## Screening single layers for electron affinity

Which of 11 single layers has an electron affinity of 3.385 eV, within 0.100 eV? Candidates are calculated one after another with PBE in GPAW with local orbitals.

Below, the band gap of each candidate is given as found in earlier calculations.

| candidate | band gap (eV) |
|---|---|
| Sb2Te3 | 0.788 |
| MoTe2 | 1.044 |
| Cd2AsI | 0.296 |
| WMoS4 | 1.653 |
| GeSe | 1.151 |
| ZrSnSe2S2 | 0.000 |
| ZrTi3S8 | 0.197 |
| PbS | 1.461 |
| Sc4Te2Se3S | 0.498 |
| GeS | 1.776 |
| LiGaBr4 | 2.098 |

In earlier results for single layers, crystals whose band gap is larger mostly had a smaller electron affinity. The search follows this rule within the family. The first candidate is ZrTi3S8, with an electron affinity of 5.733 eV. With the result too high, GeS is chosen for its larger band gap of 1.776 eV. It returns 3.341 eV. That value meets the target of 3.385 eV, so this crystal is the one looked for.